The bulk modulus is calculated with Stillinger-Weber in LAMMPS 22 Jul 2025 for one candidate at a time, until one of 17 crystals that contain zinc gives 70 GPa within 1 GPa.

From previous calculations, the mean nearest-neighbour distance is available for each candidate. These values are given below.

| candidate | structure | mean nearest-neighbour distance (Å) |
|---|---|---|
| ZnHg2SeS2 | Imm2 | 2.4413 |
| Zn4Cd6TeSe3S6 | P1 | 2.4564 |
| Zn2HgTe2S | P3m1 | 2.5610 |
| Zn2CdHgS4 | Cm | 2.3866 |
| Zn6Te5S | Cm | 2.5443 |
| Zn6Te3Se2S | P31m | 2.4689 |
| Zn8Te5Se2S | Pm | 2.5038 |
| Zn4TeSe2S | I-42m | 2.4325 |
| Zn5HgS6 | P3m1 | 2.3496 |
| ZnCd3Te2Se2 | Cmm2 | 2.5962 |
| Zn2HgSeS2 | P3m1 | 2.4139 |
| Zn3Te2Se | Cmc2_1 | 2.5480 |
| Zn2Cd4Se3S3 | Pm | 2.4720 |
| Zn3Cd2HgS6 | P1 | 2.3928 |
| Zn3Te2S | C222 | 2.4737 |
| Zn4TeSe2S | Pm | 2.4350 |
| ZnHg3Se4 | P3m1 | 2.5577 |

Among crystals that contain zinc, a larger mean nearest-neighbour distance has mostly been found together with a lower bulk modulus in earlier calculations, and the search is guided accordingly.

For Zn4Cd6TeSe3S6, the first candidate, the bulk modulus comes out as 67 GPa. The result is too low. Zn4TeSe2S (I-42m), whose mean nearest-neighbour distance is smaller at 2.4325 Å, follows and gives 76 GPa. A straight line through the last two points meets the target at a mean nearest-neighbour distance of about 2.4484 Å. The nearest remaining crystal is ZnHg2SeS2 (2.4413 Å), which gives 70 GPa. The crystal sought is thus identified after three runs.